Finding the shear strain between [110] and [001] that gives InP (zinc blende) a target band gap

For InP (zinc blende), the shear strain between [110] and [001] is varied until the band gap comes to 0.44 eV within 0.01 eV. Runs use GPAW 26.7.0 with WC. Calculations can be run at 0, +1.2, +2.4 and +3.6 % and at no other settings.

A first run at 0 % yields 0.55 eV. The first run was made at an end of the range, and its value exceeds the target. This leaves settings on one side only, and +2.4 %, run next, gives 0.46 eV.

The last step went the right way but not far enough, so the next run is at +3.6 %, further on. It gives 0.41 eV. Between +2.4 % and +3.6 %, two neighbouring settings, the result passes 0.44 eV without either run falling within the tolerance. The best available setting is +2.4 %, with 0.46 eV, and a linear estimate puts the target at about +2.9 %.